The volume per atom of CrMoSi2 (P2_1) is to be brought to 13.306 Å³, within 0.010 Å³, by choosing the biaxial strain in the (100) plane. Calculations use CHGNet 0.3.0 in the chgnet package. Only the settings -1.6, -0.8, 0, +0.8 and +1.6 % are available for calculation.

Starting at 0 %, the result is 13.417 Å³.

The search has so far given a value that is too high. We used the fact that stretching a crystal usually gives it more volume to choose the next setting. That setting is -1.6 %. The result is 13.306 Å³. The deviation from 13.306 Å³ is within the tolerance. In total, the search took two runs.